This section determines, by calculation with PBEsol in VASP, the strain along [110] under uniaxial stress that gives MnCuSb (I-4m2) a volume per atom of 17.926 Å³ to within 0.005 Å³. At settings other than 0, +1, +2 and +3 %, no runs could be done.

The first run, at 0 %, gives 17.824 Å³.

It is known that stretching a crystal usually gives it more volume. With the current value too low, the search therefore moves to +2 %, where the result is 17.895 Å³.

A straight line through the last two runs reaches the target at about +2.9 %. The nearest available setting is +3 %, which gives 17.925 Å³.

With this value the tolerance is met, and the search is complete.